**Tuning the strain normal to the plane of GaAlP2 (Pmn2_1) by biaxial strain in the (001) plane**

We want the biaxial strain in the (001) plane at which GaAlP2 (Pmn2_1) has a strain normal to the plane of 2.904 %, to within 0.300 %. To find it we run PBEsol in VASP at several settings. Runs are possible only at -3, -1.5, +1.5 and +3 %.

The first run, at -1.5 %, gives 1.424 %.

The current result is too low. It helps to recall that a crystal that is stretched in a plane usually gets thinner across it. Following that, we moved to -3 %, with a result of 2.818 %.

This is close enough to the target of 2.904 %, and the search stops after two runs.